## The pressure at which ZrH2 (I4/mmm) reaches the wanted lattice parameter c

Our aim was to tune the pressure until the lattice parameter c of ZrH2 (I4/mmm) came within 0.01 Å of 4.28 Å. All runs were done in ABINIT 10.8.3 with PW91. Only the settings 0, 4, 8 and 12 GPa were possible for the runs.

We started at 0 GPa and got 4.42 Å. Since pressure usually shortens the lattice parameters and our value was too high, it made sense to try 4 GPa next. That run gave 4.34 Å.

A linear estimate based on the last two runs gives about 7.0 GPa. We ran 8 GPa, as close to that as possible, and obtained 4.28 Å. This is close enough to 4.28 Å, and we are done after three runs.